**Search over strain along [111] under uniaxial stress for a target volume per atom in SrS (rock salt)**

We run GPAW 26.7.0 with r2SCAN at several values of the strain along [111] under uniaxial stress until the volume per atom of SrS (rock salt) lies within 0.020 Å³ of 27.754 Å³. Runs are possible only at 0, +1.2, +2.4 and +3.6 %, and the search therefore stays within this set.

At +2.4 %, the first calculation yields 27.910 Å³. So far the value is too high. We know that stretching a crystal usually gives it more volume. The next run therefore uses 0 % and returns 27.605 Å³. A straight line through the last two runs reaches the target at about +1.2 %. The nearest available setting is +1.2 %, and it gives 27.757 Å³. The value falls within the tolerance. We stop the search.

The table that follows gives the complete list of runs, ordered as we perform them.

| strain (%) | volume per atom (Å³) |
|---|---|
| 2.4 | 27.910 |
| 0 | 27.605 |
| 1.2 | 27.757 |